This section looks for the strain along [11-20] under uniaxial stress at which the density of MgZnO2 (R-3m) comes to 5.46 g/cm³ (to within 0.01 g/cm³). The calculations use LDA in the unnamed code. Runs are possible at -1.5, 0, +1.5 and +3 % and at no other settings.

At 0 %, the starting point, the result is 5.51 g/cm³. As things stand the result is too high. We know that stretching a crystal usually lowers its density, and this points towards +3 %. That setting gives 5.43 g/cm³. Drawing a straight line through the last two results, we expect the target at about +1.9 %. The nearest setting we can use is +1.5 %. It gives 5.47 g/cm³. The value lies inside the tolerance, so the search finishes with three runs.

The following table summarises each run in turn, in the order in which the calculations were done.

| strain (%) | density (g/cm³) |
|---|---|
| 0 | 5.51 |
| 3 | 5.43 |
| 1.5 | 5.47 |